The task is to find a crystal with a formation energy of -0.474 eV/atom, within 0.050 eV/atom. There are 11 crystals of space group P4/mmm that contain sulfur to choose from. We calculate them one by one with PBE in Quantum ESPRESSO 7.5.

Below is the mean nearest-neighbour distance of each candidate, as found in earlier calculations.

| candidate | mean nearest-neighbour distance (Å) |
|---|---|
| CaIrSO2 | 2.233 |
| Sr2TiNbS6 | 2.582 |
| BaSrTi2S6 | 2.593 |
| NaBiS2 | 2.783 |
| Cd2SeS | 2.804 |
| GeSnS2 | 2.828 |
| LaCrSO2 | 2.230 |
| BaNa4S2Cl2 | 2.810 |
| Zn4Bi2S | 2.795 |
| CdPbSeS | 2.891 |
| NaLiSc2S4 | 2.561 |

Earlier results for crystals of space group P4/mmm that contain sulfur show a pattern. Those with a larger mean nearest-neighbour distance mostly have a higher formation energy. We use this to choose the next candidate.

1. First we calculate NaLiSc2S4. Its formation energy is -1.606 eV/atom.
2. This is too low. So we pick a crystal with a larger mean nearest-neighbour distance: GeSnS2, with 2.828 Å. It gives -0.272 eV/atom.
3. Linear estimate puts the mean nearest-neighbour distance at about 2.788 Å, so NaBiS2 (2.783 Å) is next. It gives -0.657 eV/atom.
4. The straight line through the last two results reaches the target at a mean nearest-neighbour distance of about 2.804 Å, and Cd2SeS (2.804 Å) is closest among those left. It gives -0.477 eV/atom.

So this is the crystal we were looking for.